## Identification of a crystal with a specified density of states near the Fermi level among crystals that contain aluminium

Among 10 crystals that contain aluminium, a crystal with a density of states near the Fermi level of 0.247 states/eV per atom ± 0.020 states/eV per atom is sought. Candidates are calculated one after another using PySCF at the revPBE level. Prior to these calculations, the structures had been relaxed using PBE.

The candidates and their previously known mean atomic masses are as follows.

```
candidate         mean atomic mass (u)
AlRu (CsCl type)                 64.03
Gd3AlB (Pm-3m)                  101.91
ZnAl (CsCl type)                 46.18
Al3SbAsP3 (Pmm2)                 46.32
ZnAl (R-3m)                      46.18
Al2NiCu (P4/mmm)                 44.05
Al2CoCu (P4/mmm)                 44.11
AlGaSbN (P3m1)                   58.12
Gd3AlC (Pm-3m)                  102.15
AlAg (Pmmn)                      67.43
```

Among crystals that contain aluminium, a higher mean atomic mass has mostly been found together with a higher density of states near the Fermi level in earlier results, and the search is guided accordingly.

Starting with ZnAl (CsCl type), a value of 0.374 states/eV per atom was obtained. Since the value was above the target, Al2NiCu was tried next, with a lower mean atomic mass of 44.05 u. The result was 0.235 states/eV per atom. The result lies within the tolerance, and the crystal is taken as the one that was looked for.